**Notes on biaxial strain in the (100) plane and the target volume per atom of BiVO4 (I4_1/amd)**

Goal for BiVO4 (I4_1/amd): find the biaxial strain in the (100) plane that gives a volume per atom of 14.91 Å³, to within 0.03 Å³. Runs are done in MACE at the MACE-MPA-0 level. Calculations are limited to -1.6, -0.8, 0, +0.8 and +1.6 %.

Beginning with 0 %, the value comes out at 14.81 Å³. Current value too low. As stretching a crystal usually gives it more volume, +0.8 % is the setting to try now. It gives 14.97 Å³. No setting meets the tolerance. The target of 14.91 Å³ lies between the results of 0 % and +0.8 %, which are neighbours, but neither is close enough. Closest is +0.8 %, at 14.97 Å³. A straight line between the two results reaches the target at about +0.50 %.